Using PBEsol in VASP, runs on MgSiO3 (R-3) are made at several values of biaxial strain in the (11-20) plane until the density comes to 3.934 g/cm³, within 0.020 g/cm³. Only the settings -3, -1.5, 0, +1.5 and +3 % were available for the calculations.

The series began at 0 %, with a result of 3.773 g/cm³. It is known that stretching a crystal usually lowers its density. As the present value is too low, the search moved to −1.5 %, which gave 3.857 g/cm³.

A straight line through the last two runs reaches the target at about −2.9 %. The nearest available setting, −3 %, gave 3.943 g/cm³. The result agrees with the target of 3.934 g/cm³ within the tolerance, so no further runs are needed. The search took three runs.